We search 11 crystals of three elements for one with an effective electron mass of 0.402 mₑ, within 0.010 mₑ, and calculate the effective electron mass with GLLB-SC in GPAW for one candidate at a time. The crystal structures come from an earlier relaxation with LDA.

The candidates and their band gaps, known from earlier calculations, appear in the table.

| candidate | structure | band gap (eV) |
|---|---|---|
| Ge2SiN4 | P2_1/m | 4.9 |
| SnPbO3 | Amm2 | 3.3 |
| CdHg5Te6 | C2 | 0.8 |
| HfSiC2 | P3m1 | 2.3 |
| Sr2IBr3 | P-6m2 | 6.9 |
| Tl2TeCl6 | Fm-3m | 3.5 |
| LiBeAs | P4/nmm | 1.9 |
| Si2Ge3Sn | Imm2 | 0.5 |
| Si7SnC8 | P3m1 | 1.4 |
| HfSi7C8 | P3m1 | 1.9 |
| GaPO4 | P3_121 | 8.2 |

The search relies on earlier results for crystals of three elements, in which a larger band gap mostly comes with a larger effective electron mass. The search begins with LiBeAs. Its effective electron mass is 0.328 mₑ. We are below the target and move to a larger band gap: HfSiC2, at 2.3 eV, yields 0.404 mₑ. This crystal meets the criterion, and the search closes.